The aim is to identify, among 12 crystals that contain barium, a crystal with an effective electron mass within 0.02 mₑ of 0.67 mₑ. The effective electron mass is obtained with LDA in SIESTA 5.4.2 for a single candidate at a time.

The table below gives, for each candidate, the band gap obtained in earlier calculations.

```
candidate	structure	band gap (eV)
BaSrHf2O6	P4/mmm	3.5
BaHf2SnO6	Pmm2	3.2
BaSrTl4O4	P2/m	1.3
Ba3MgO4	Pm-3m	0.5
Ba3SrTa2O9	P-3m1	3.3
Ba4Zr3PbO12	Im-3m	2.3
Ba2BiAsO6	Fm-3m	1.3
Ba3Sc2O5F2	I4/mmm	4.0
BaZrO3	cubic perovskite	3.1
BaSiO3	cubic perovskite	1.7
Ba2TiSnO6	Amm2	2.1
Ba3In2O5F2	I4/mmm	1.9
```

Among crystals that contain barium, a larger band gap has generally gone together with a larger effective electron mass in earlier results, and the search makes use of this.

The first calculation concerns Ba4Zr3PbO12, and the result is 0.36 mₑ. Since the value is too low, Ba3Sc2O5F2 is calculated next, its band gap (4.0 eV) being larger. The result is 0.68 mₑ. Since this result is within the tolerance, the crystal in question is the one looked for.